# A target substitution energy among indium-doped crystals

Which of 13 indium-doped crystals has a substitution energy of 5.89 eV, within 0.10 eV? To find out, we calculate the substitution energy with PBE in VASP 6.6.1 for one candidate after another. The table below lists the distance to the site's neighbours of each candidate, taken from earlier calculations.

```
candidate	crystal structure	defect	mean distance to neighbours (Å)
Al2GaN3	Pm	In-doped, cell of 24 atoms	2.111
LiSi2N3	Cmc2_1	In-doped, cell of 36 atoms	2.081
MgSnAs2	I-42d	In-doped, cell of 32 atoms	2.666
ScAlO3	R32	In-doped, cell of 40 atoms	2.179
ZrMnO3	R3c	In-doped, cell of 40 atoms	2.407
Co3NiSi8	Pm-3m	In-doped, cell of 24 atoms	2.470
Al2SbAs	P-4m2	In-doped, cell of 32 atoms	2.740
SiGe3Sn2	P3m1	In-doped, cell of 24 atoms	2.675
Al3GaAs3P	R3m	In-doped, cell of 32 atoms	2.578
LiPt2Sn	P6_3/mmc	In-doped, cell of 32 atoms	3.133
ZnPd	P4/mmm	In-doped, cell of 32 atoms	2.822
Zn2HgSn3P6	P-4m2	In-doped, cell of 24 atoms	2.566
LiMg2Pt	R-3m	In-doped, +2% biaxial strain in the (111) plane, cell of 32 atoms	2.900
```

The choice is guided by what earlier results show for indium-doped crystals: where the distance to the site's neighbours is larger, the substitution energy is mostly lower.

The search begins with In-doped LiPt2Sn, and the result is 0.23 eV. Too low. Moving to a smaller distance to the site's neighbours, the search takes In-doped LiSi2N3, at 2.081 Å, which returns 5.85 eV. The search therefore ends with this crystal.